This search goes through 11 crystals of space group R3m that contain selenium to find one with an effective electron mass of 0.106 mₑ, within 0.010 mₑ. The effective electron mass is calculated for one candidate at a time, using PBEsol in the unnamed code. Earlier calculations give the band gap for each candidate:

```
candidate,band gap (eV)
Zn2TeSe,0.510
Sn4SeS7,0.850
MgCd4Te4Se,0.546
Zn2Cd3Se2S3,0.671
Zn3Be2SeS4,2.057
Tl3BiSe3,0.660
Mg2Zn2Te3Se,0.620
Mg2SeS,2.651
MgZn4SeS4,1.591
MgZn4Se4S,1.373
Pb5Te2Se2S,0.352
```

In earlier results for crystals of space group R3m that contain selenium, the crystals with a larger effective electron mass were mostly the ones with a larger band gap, so we use the band gap to guide the search. We start with Zn2TeSe, which gives 0.082 mₑ. That is too low, so we pick a crystal with a larger band gap next: Zn2Cd3Se2S3, whose band gap is 0.671 eV. It gives 0.098 mₑ. So this crystal matches within the tolerance, and the search stops here.